Locating the biaxial strain in the (001) plane at which ZrTi3Si2Ge2 (Pm) attains a given mean nearest-neighbour distance

We sought the biaxial strain in the (001) plane at which the mean nearest-neighbour distance of ZrTi3Si2Ge2 (Pm) reaches 2.523 Å to within 0.001 Å, using PBEsol calculations in GPAW. Runs are available at -1.5, -1, -0.5 and 0 % and at no other settings.

The first calculation, at -1 %, gave 2.515 Å. It is known that stretching a crystal usually moves its atoms apart. With the current value too low, the search moved to 0 %, where the result was 2.530 Å. A straight line through the last two points reaches the target at about -0.47 %. The nearest available setting is -0.5 %, which gave 2.522 Å. The search therefore converged at -0.5 %, with 2.522 Å, after three runs.